Calculations with PBE (unnamed code) were used to establish which biaxial strain in the (110) plane brings the volume per atom of BiTe (rock salt) to 34.57 Å³, with a tolerance of 0.01 Å³. Runs are restricted to 0, +0.5, +1 and +1.5 %.

The search begins at 0 %, where the result is 34.41 Å³. It is known that stretching a crystal usually gives it more volume. With the current value too low, +1 % is chosen next and yields 34.57 Å³. Since this is within the tolerance, no further runs are needed, and the search is complete after two runs.